Adjusting strain along [001] under uniaxial stress to reach a chosen volume per atom in C (diamond)

Goal: a volume per atom of 5.75 Å³ (tolerance 0.01 Å³) for C (diamond), by adjusting the strain along [001] under uniaxial stress. Method: non-SCC DFTB in DFTB+. In this setup, runs are possible only at 0, +1.5, +3 and +4.5 %.

At 0 %, the first result was 5.68 Å³.

The last value was too low. Because stretching a crystal usually gives it more volume, I chose +1.5 % for the next run, and it gave 5.75 Å³.

The result lies within the tolerance of the target, so no further runs are needed.